### Adjusting the biaxial strain in the (100) plane to obtain a given minimum direct gap in Cd3Te2Se (C222)

At which biaxial strain in the (100) plane does the minimum direct gap of Cd3Te2Se (C222) come to 0.634 eV, within 0.006 eV? I answered this with calculations using r2SCAN in VASP. Only -4.5, -3, -1.5 and 0 % can be used as settings.

Starting at 0 %, I obtain 0.645 eV.

First run: an extreme setting, and the value is too high. There is nothing further out in that direction, so the search moves the other way. -1.5 % gives 0.617 eV. I could not find a setting within the tolerance. The target of 0.634 eV falls between the results for the adjacent settings -1.5 % and 0 %. The nearest result is that of 0 %, 0.645 eV. Linear interpolation between the two gives an estimate of about -0.6 % for the target.